## Which pressure gives Si (P6_3/mmc) the bulk modulus I wanted

Here the goal is a bulk modulus of 98.4 GPa for Si (P6_3/mmc), to within 2.0 GPa, by adjusting the pressure. I did the calculations with PBEsol in Quantum ESPRESSO. Keep in mind that I can only compute at 0, 2, 4 and 8 GPa.

At 0 GPa the first calculation gives 94.0 GPa.

A run at one limit of the range gave a value that is too low. The search can only move inward from there. Next comes 2 GPa, with a result of 102.3 GPa. So the search ends without a match. The neighbours 0 GPa and 2 GPa straddle 98.4 GPa, and neither is close enough. I would report 2 GPa, which gave 102.3 GPa, and note that a linear estimate places the target near 1.1 GPa.